Goal: a minimum direct gap of 1.355 eV ± 0.008 eV for CdSe (zinc blende), by varying the pressure. Calculations: HSE06, PySCF. All structures had been relaxed with PBEsol first. Runs can be made at 0, 1, 2, 3 and 4 GPa only.

Start at 0 GPa, which gives 1.237 eV. With the extreme setting the value is too low, which leaves settings on one side only. 1 GPa comes next and gives 1.281 eV. A straight line through the last two runs reaches the target near 2.7 GPa. The nearest available setting, 3 GPa, gives 1.358 eV. This is within the tolerance of the target, so the search ends.